In search of the right biaxial strain in the (010) plane: the strain normal to the plane of MgZnO2 (Cm)

At which biaxial strain in the (010) plane does the strain normal to the plane of MgZnO2 (Cm) come to -0.5 %, within 0.1 %? I tried to answer this with SevenNet-0 calculations in SevenNet 0.13.0. The settings available to me were limited to -1, -0.5, +0.5 and +1 %.

I started at +1 % and got -1.0 %. So far the value was too low. It is well established that a crystal that is stretched in a plane usually gets thinner across it, so the next setting to try was +0.5 %, and it gave -0.5 %. This is within the tolerance, so the search is over.